Which of 10 films with (010) faces that contain arsenic has an electron affinity of 3.798 eV, within 0.050 eV? To answer this, the electron affinity is calculated candidate by candidate at the r2SCAN level using VASP 6.6.1.

The table below gives the band gap of each candidate, taken from previous calculations.

```
candidate,crystal structure,film,band gap (eV)
GaIn3Sb2As2(010),Cm,6.6 Å,0.5
Ga2In2SbAs3(010),Cm,4.2 Å,1.8
Al2GaAsP2(010),Imm2,5.9 Å,0.7
Al3Ga3Sb2As3P(010),Cm,12.3 Å,1.1
In4AsP3(010),Cm,8.4 Å,1.7
Al5SbAs3P(010),Cm,6.1 Å,0.5
Al3AsP2(010),Imm2,17.6 Å,1.3
Al2In3As3P2(010),Cm,8.3 Å,1.6
GaIn4Sb3As2(010),Cm,8.9 Å,1.1
TaNbAsP(010),Pc,9.6 Å,0.0
```

In the case of films with (010) faces that contain arsenic, earlier work shows that a larger band gap is largely associated with a smaller electron affinity, and the search is steered accordingly. The first candidate, TaNbAsP(010), gives an electron affinity of 4.131 eV. The result is above the target, so GaIn3Sb2As2(010), with a larger band gap of 0.5 eV, is calculated next and gives 4.430 eV. GaIn3Sb2As2(010) does not follow the expected trend, as its result lies further from the target. Evidently the band gap is not decisive on its own, and further candidates are calculated. Since the result lies above the target, the next candidate should have a larger band gap. The choice is Al3AsP2(010) (1.3 eV), giving 4.388 eV. With the value too high, a larger band gap is sought, and Ga2In2SbAs3(010) (1.8 eV) is selected. It returns 3.581 eV. Joining the two most recent results with a straight line indicates a band gap of roughly 1.7 eV. In4AsP3(010), at 1.7 eV, is the closest remaining choice and returns 3.805 eV. The result agrees with 3.798 eV within the tolerance, so this crystal is the one sought.